Question: which pressure gives Ta2O5 (C2/c) a lattice parameter b of 4.8462 Å, within 0.0030 Å? It is answered by runs with r2SCAN in VASP. Runs can be done only at 0, 2, 4 and 6 GPa.

A first calculation at 0 GPa yields 4.8726 Å. So far the result is too high, and pressure usually shortens the lattice parameters. This points to 4 GPa as the next setting. It gives 4.8247 Å. From the last two runs, a linear estimate gives about 2.2 GPa. Of the settings available, 2 GPa is nearest: 4.8475 Å. This is within the tolerance, so the search ends here.